### Finding the thickness of a film with (010) faces at which MgCd2HgSe4 (Cm) reaches a target minimum direct gap

Here is how I found the thickness of a film with (010) faces at which MgCd2HgSe4 (Cm) has a minimum direct gap of 1.500 eV, to within 0.030 eV. All runs were done with PBEsol in GPAW. Runs are possible only at 4.3, 6.4, 8.6 and 10.7 Å, so that is the set of settings to choose from.

I started at 8.6 Å and got 1.407 eV.

Since the result was too low and one point alone gives no direction, I added a run at 6.4 Å, which came out at 1.516 eV.

Since this lies within the tolerance, the search was complete after two runs.